A crystal with a band gap of 0.7 eV within 0.1 eV is sought among 9 films that contain magnesium. The calculations, performed one candidate at a time, employ r2SCAN in the unnamed plane-wave code.

For each candidate, the mean nearest-neighbour distance has been determined in earlier calculations. These values are collected below.

```
candidate          crystal structure    film  mean nearest-neighbour distance (Å)
Mg4SiGe(101)                  P4/mmm  10.9 Å                               2.7132
Mg2SnS3(010)                    Immm  11.0 Å                               2.5772
MgTiO3(0001)                     R-3  14.0 Å                               1.8672
Mg3Zn2CdO6(10-10)               P31m  14.9 Å                               1.9593
Mg2SnO4(100)                    Pbam  13.0 Å                               1.9945
Mg3Zn2O5(001)                   Immm  22.7 Å                               2.0793
Mg6Se5S(010)                    C2/m   5.7 Å                               2.6242
MgZnHgTe3(11-20)                P3m1  11.2 Å                               2.6942
MgBe2As2(11-20)                P-3m1  15.1 Å                               2.3481
```

Within films that contain magnesium, a larger mean nearest-neighbour distance has mostly been found together with a smaller band gap in previous results, and this observation informs which candidate is examined next. For the first candidate, MgBe2As2(11-20), the calculation yields 1.1 eV. The result being too high, the search proceeds to Mg2SnS3(010), whose mean nearest-neighbour distance of 2.5772 Å is larger. It returns 2.2 eV. Contrary to the rule of thumb, Mg2SnS3(010) moved the result away from the target. Evidently the mean nearest-neighbour distance does not account for everything, and the search goes on. With the result too high, Mg4SiGe(101) is selected for its larger mean nearest-neighbour distance (2.7132 Å). Its calculated value is 0.7 eV. Its result meets the target of 0.7 eV, so this is the crystal that was looked for.